This section describes a search for the biaxial strain in the (0001) plane at which the calculated mean nearest-neighbour distance of InSe (R3m) equals 2.6600 Å within 0.0009 Å. All runs used PBE+D3(BJ) as implemented in VASP 6.6.1. Runs are available at -0.5, 0, +0.5 and +1 % and at no other settings.

We began at 0 %, which yields 2.6621 Å. Because stretching a crystal usually moves its atoms apart, a result that is too high points towards −0.5 %. The calculation at that setting gives 2.6575 Å. No available setting meets the tolerance. The target, 2.6600 Å, lies between the results for the neighbouring settings −0.5 % and 0 %, of which 0 % comes closer, at 2.6621 Å. Interpolating linearly between them places the target at approximately −0.23 %.